The question is which of 11 crystals of space group Imm2 has a maximum zone-centre phonon frequency without LO shift of 659.3 cm⁻¹, within 20.0 cm⁻¹. The maximum zone-centre phonon frequency without LO shift is calculated with SevenNet-l3i5 in SevenNet, one candidate at a time.

For each candidate, the mean nearest-neighbour distance is known from earlier work. The table lists them.

\begin{tabular}{lr}
\hline
candidate & mean nearest-neighbour distance (Å) \\
\hline
W2MoSi4Ge2 & 2.6469 \\
YScInN3 & 2.3107 \\
YScAlN3 & 2.1597 \\
Si3GeC2 & 2.0178 \\
Ta2AsP & 2.5725 \\
YScGaN3 & 2.2088 \\
AlGa2P2N & 2.1700 \\
TiTaWC3 & 2.1852 \\
Zn5TeSe2S2 & 2.4283 \\
ZnCdHgTe3 & 2.7830 \\
FeCoNi & 2.4620 \\
\hline
\end{tabular}

For crystals of space group Imm2, previous results suggest that the mean nearest-neighbour distance and the maximum zone-centre phonon frequency without LO shift tend to move in opposite directions. So a candidate with a larger mean nearest-neighbour distance is likely to have a lower maximum zone-centre phonon frequency without LO shift. For Ta2AsP, the first one tried, the maximum zone-centre phonon frequency without LO shift is 337.8 cm⁻¹. Too low. A smaller mean nearest-neighbour distance should help, so YScAlN3 is next, with a mean nearest-neighbour distance of 2.1597 Å, and it gives 626.9 cm⁻¹. That is too low, so the next candidate should have a smaller mean nearest-neighbour distance: Si3GeC2, with 2.0178 Å. It gives 654.2 cm⁻¹. So this crystal is the one, found after three runs.